The question is at which biaxial strain in the (11-20) plane the mean nearest-neighbour distance of Si7Sn (R3) reaches 2.371 Å, within 0.001 Å. We answer it with PET-OMat-S calculations in UPET. Only -4.5, -3, -1.5 and 0 % are possible settings for a run here.

Starting from 0 %, we obtain 2.390 Å. The current value is too high, and stretching a crystal usually moves its atoms apart. So the next run uses −3 %. The result is 2.371 Å. The result matches 2.371 Å within the tolerance, which ends the search after two runs.